A survey of chlorine-doped crystals for a chosen change in volume per atom

Which of 10 chlorine-doped crystals has a change in volume per atom of 0.67 %, within 0.08 %? The change in volume per atom is determined for one candidate at a time with VASP using rev-vdW-DF2.

The table below lists the distance to the site's neighbours of each candidate, taken from earlier calculations.

| candidate | crystal structure | defect | mean distance to neighbours (Å) |
|---|---|---|---|
| HfS2 | CdI2 type | Cl-doped, cell of 27 atoms | 2.6731 |
| Sn2TeS3 | P3m1 | Cl-doped, cell of 24 atoms | 2.8108 |
| Ge2Sb2Te5 | P-3m1 | Cl-doped, cell of 36 atoms | 3.0422 |
| SnBiSbSe4 | R3m | Cl-doped, cell of 28 atoms | 3.1093 |
| NbMoTe2Se2 | P-6m2 | Cl-doped, cell of 24 atoms | 2.4762 |
| ZrTiSeS3 | P3m1 | Cl-doped, cell of 24 atoms | 2.6387 |
| PtSeS | P3m1 | Cl-doped, cell of 36 atoms | 2.5700 |
| WMoTe3Se | P-3m1 | Cl-doped, cell of 36 atoms | 2.4981 |
| Nb2WMoSe8 | Pmm2 | Cl-doped, cell of 24 atoms | 2.5663 |
| MoTe2 | P6_3/mmc | Cl-doped, cell of 24 atoms | 2.4855 |

Earlier results for chlorine-doped crystals show that those with a larger distance to the site's neighbours mostly have a larger change in volume per atom, and this trend guided the choice of candidates.

1. The first calculation, for Cl-doped MoTe2, returns -1.25 %.
2. As the result falls short of the target, the search turns to a crystal with a larger distance to the site's neighbours, namely Cl-doped Sn2TeS3 (2.8108 Å), and obtains 1.43 %.
3. A straight line through the last two results puts the target at a distance to the site's neighbours of about 2.7186 Å. Of the remaining candidates, Cl-doped HfS2 comes nearest with 2.6731 Å, and it gives -0.22 %.

After three runs, the search ends without a match. Both the accumulated results and the selection rule point to a distance to the site's neighbours between 2.6731 Å and 2.8108 Å for the sought crystal, but no remaining candidate lies in this range, and the nearest result, 1.43 %, belongs to Cl-doped Sn2TeS3.